## Finding the strain along [100] under uniaxial stress that gives Sc4N3F3 (C2) a chosen mean nearest-neighbour distance

In this part I wanted to find out at which strain along [100] under uniaxial stress the mean nearest-neighbour distance of Sc4N3F3 (C2) reaches 2.078 Å, within 0.001 Å. To answer this I ran calculations with PBEsol in VASP. My calculations are limited to the settings -2, -1, 0, +1 and +2 %.

My first run, at 0 %, gave 2.067 Å. The value so far was too low. Since stretching a crystal usually moves its atoms apart, I moved to +1 %, which gave 2.072 Å. A straight line through the last two runs reaches the target at about +2.2 %. The nearest setting I could use was +2 %, and it gave 2.078 Å. Because this result is within the tolerance of the target, I did not need any further runs.